**Finding the strain along [100] under uniaxial stress at which Ge3SnS4 (Pm) reaches a target uniaxial stress**

We look for the strain along [100] under uniaxial stress that brings the uniaxial stress of Ge3SnS4 (Pm) to -0.252 GPa (tolerance 0.050 GPa), using PBEsol in Quantum ESPRESSO. Runs are possible only at -1, -0.5, +0.5 and +1 %.

Starting at -1 %, the calculation returns -0.548 GPa.

The current result is too low. It is known that more stretching needs more tensile stress. This points to -0.5 %, which gives -0.276 GPa. The value falls within the tolerance. No further run is needed.